We look for the pressure that brings the lattice parameter b of NbW (Cmmm) to 4.503 Å, allowing a deviation of 0.003 Å. The runs are PBE calculations carried out in VASP. Calculations are available only at 0, 3, 6, 9 and 12 GPa, so the answer has to be chosen from among these settings.

We begin at 0 GPa and obtain 4.554 Å. The result up to now is too high. It is known that pressure usually shortens the lattice parameters, so the setting should be changed in that sense, and we therefore try 3 GPa, obtaining 4.536 Å. A linear estimate based on the last two runs gives about 8.5 GPa. The nearest possible setting, 9 GPa, yields 4.501 Å. This is within the tolerance, so the search ends here after three runs.